We seek the strain along [100] under uniaxial stress at which ScAlO3 (Cm) has a volume per atom of 10.71 Å³, to within 0.01 Å³, and we use r2SCAN in VASP to find it. We can run the calculation only at -2.4, -1.6, -0.8 and 0 %.

The first run, at 0 %, gives 10.79 Å³. The value so far is too high. Since stretching a crystal usually gives it more volume, the next run moves to -1.6 %, which gives 10.71 Å³. The value falls within the tolerance, which concludes the search.